# Finding the right biaxial strain in the (0001) plane for a chosen density in TiB2 (P6/mmm)

At which biaxial strain in the (0001) plane does the density of TiB2 (P6/mmm) reach 4.86 g/cm³, within 0.02 g/cm³? Calculations with r2SCAN in the unnamed plane-wave code can answer this. Runs were possible at a fixed set of settings only. These were -4.5, -3, -1.5 and 0 %.

The first run is at 0 %. It gives 4.52 g/cm³.

It is known that stretching a crystal usually lowers its density. With the value too low, the search turns to -1.5 %. The result there is 4.63 g/cm³.

A linear estimate puts the target at roughly -4.6 %. We try -4.5 %, the nearest setting, and get 4.86 g/cm³.

The value is within the tolerance. No further runs are needed.